The biaxial strain in the (100) plane required for AlGaInSb3 (Imm2) to have a strain normal to the plane of -0.59 %, within a tolerance of 0.10 %, is found through a series of PBEsol calculations in the unnamed code. Runs can be carried out at -2, -1, +1 and +2 %, and at no other setting.

Starting at -1 %, the calculation returns 0.68 %. The value obtained so far is too high. Since a crystal that is stretched in a plane usually gets thinner across it, the next run uses +1 %, which gives -0.61 %.

With the result inside the tolerance, the search is complete after two runs. An interpolation between the runs gives about +0.97 % for a value of precisely -0.59 %.